I went looking among 14 crystals that contain chromium for one with a transverse speed of sound of 4.03 km/s (tolerance 0.10 km/s), running VASP 6.6.1 with r2SCAN on one candidate after another. These are the candidates, each with its known mean atomic mass:

```
candidate         structure  mean atomic mass (u)
CrSi2                I4/mmm                  36.1
V2CrFe              Heusler                  52.4
CrIr                 P4/mmm                 122.1
ZrCrN2               P4/mmm                  42.8
TiCr3N4               Pm-3m                  32.5
CrSi2                P6_222                  36.1
BaCrO3     cubic perovskite                  47.5
CrAgS2                  R3m                  56.0
ZrCr2           cubic Laves                  65.1
HfCrC2               P4/mmm                  63.6
Cr2CdSe4             spinel                  76.0
Hf3CrN4               Pm-3m                  80.4
HfCr3N4               Pm-3m                  48.8
CrTe              rock salt                  89.8
```

For crystals that contain chromium, previous results suggest that a higher mean atomic mass tends to mean a lower transverse speed of sound, and I picked candidates accordingly.

I began with ZrCr2 and found a transverse speed of sound of 2.66 km/s. As the last result was too low, the search moved to a lower mean atomic mass and took CrSi2 (I4/mmm) (36.1 u), giving 6.09 km/s. A linear estimate from the two latest results gives a mean atomic mass near 53.5 u. I picked V2CrFe, whose mean atomic mass of 52.4 u is closest, and found 4.01 km/s. So this is the crystal I was looking for, and I stopped after three runs.